We want to find, among 12 crystals that contain tellurium, a crystal with an effective hole mass of 0.23 mₑ, allowing 0.02 mₑ either way. The effective hole mass is calculated for one candidate after another with PBEsol in VASP.

Earlier calculations give the band gap for every candidate, as shown in the following table.

```
candidate	band gap (eV)
Na2YTe2F (Cmmm)	0.8
Li8Te3S (Pm-3m)	2.3
Cd6TeSe3S2 (C2)	0.5
Mg3PbTe2Se2 (Cm)	1.6
SnPb4Te5 (I4/mmm)	0.4
Zn3HgTe4 (P6_3mc)	0.7
Mg3ZnCd4Te8 (I-4m2)	1.2
CdTe (P6_3mc)	0.7
Mg3CdTe2Se2 (Pm)	1.1
Zn2AlAgTe4 (I-42m)	1.1
SnTeO4 (Cmmm)	0.6
Cd6TeSe4S (Cm)	0.3
```

A useful pattern from earlier results: among crystals that contain tellurium, a larger band gap mostly comes with a larger effective hole mass. We will use this as a guide.

Our first calculation is for SnPb4Te5, with a result of 0.10 mₑ.

Since the value falls short, we look for a larger band gap. Zn3HgTe4 has 0.7 eV, and its result is 0.14 mₑ.

A linear estimate from the last two results suggests a band gap of about 1.4 eV. Among the crystals still left, Mg3ZnCd4Te8 is nearest, at 1.2 eV. Its result is 0.24 mₑ.

This lies within the tolerance, so the search ends with this crystal.